# A target minimum direct gap among crystals that contain sulfur

We search 10 crystals that contain sulfur for a minimum direct gap of 1.868 eV, with a tolerance of 0.070 eV. Candidates are calculated one by one using rev-vdW-DF2 in CP2K 2026.2.

Each candidate's mean atomic mass is already available. The table lists it.

```
candidate	structure	mean atomic mass (u)
GaGe2SbS5	P3m1	55.23
Hf2PtSe2S4	P-3m1	93.14
Mg3ZnS4	R-3m	33.32
WMoSeS3	R3m	75.82
Bi2Te2S	R-3m	141.04
Ba2CdS3	Pnma	80.54
AlPS4	P-42c	31.03
Ge2TeS	Cm	76.23
PtS	P4_2/mmc	113.57
KNbS2	P6_3/mmc	49.03
```

Earlier results for crystals that contain sulfur suggest a rule. Those with a higher mean atomic mass mostly show a smaller minimum direct gap, and this steers the choice.

For PtS, the first candidate, the calculation gives 0.148 eV. Since the value is below the target, the next choice is Mg3ZnS4, whose mean atomic mass is lower at 33.32 u. The result is 1.897 eV. The result matches the target of 1.868 eV, so this is the crystal sought. The search ends after two runs.